# Film height of HfSn3Se6S2 (single layer) as a function of biaxial strain in its plane

The aim is to set the biaxial strain in its plane so that HfSn3Se6S2 (single layer) reaches a film height of 3.21 Å, to within 0.01 Å. Calculations with r2SCAN in VASP are used for this. The available settings are -1.5, -0.75, 0, +0.75 and +1.5 %. No others can be run.

Run one, at 0 %, returns 3.19 Å. The result lies below the target, and one run gives no direction. So we also run at -0.75 %, which gives 3.21 Å. This is within the tolerance, so the search ends.